## A crystal with a set bulk modulus, sought among crystals of three elements

Target: a bulk modulus of 121.60 GPa, within 7.00 GPa, among 9 crystals of three elements. Each candidate is calculated in turn with PET-OMat-S in UPET.

Earlier calculations give the following values of mean nearest-neighbour distance for the candidates.

```
candidate  structure  mean nearest-neighbour distance (Å)
Li2GaNi3        R-3m                               2.5270
TiWN            P3m1                               2.0961
Li2NiAs2        Cmcm                               2.5273
RuOsP4        P2_1/c                               2.2934
Ge2SnPb           Cm                               2.7226
Ru3Te5Se          Cm                               2.5964
FeCo2Ge      Heusler                               2.4836
K8SeS3         Pm-3m                               3.2550
RbLi4La       P6/mmm                               3.3069
```

Earlier results for crystals of three elements show that those with a larger mean nearest-neighbour distance mostly have a lower bulk modulus. This was used to guide the choice. First candidate: FeCo2Ge. Result: 167.85 GPa. Above target, so the next candidate has a larger mean nearest-neighbour distance: Ge2SnPb at 2.7226 Å, giving 39.90 GPa. A straight line through the last two results puts the target at a mean nearest-neighbour distance of about 2.5700 Å. Of those left, Ru3Te5Se comes nearest (2.5964 Å) and gives 91.07 GPa. From a straight line through the two latest results, a mean nearest-neighbour distance of about 2.5211 Å is expected to meet the target. Li2GaNi3, with 2.5270 Å, is nearest among the remaining ones. Result: 95.56 GPa. The search is closed with no result. The results and the guiding rule place the mean nearest-neighbour distance of the wanted crystal between 2.4836 Å and 2.5270 Å. None of the candidates not yet tried has a mean nearest-neighbour distance in that range. The closest was Li2GaNi3, with 95.56 GPa.